The question is which shear strain between [110] and [001] brings the minimum direct gap of BAs (zinc blende) to 2.997 eV, within 0.020 eV. Calculations with LDA in Quantum ESPRESSO 7.5 answer it. The available settings are 0, +1.12, +2.25 and +3.38 %. No others can be run.

The search starts at 0 %. The result is 3.292 eV.

The first setting lay at the edge of the range. The resulting value was too high. The search could only continue in one direction. It continued with +1.12 %. The value there is 3.152 eV.

A straight line through the last two runs reaches the target near +2.4 %. The nearest available setting is +2.25 %. It gives 3.001 eV.

This meets the target of 2.997 eV within the tolerance. The search stops after three runs.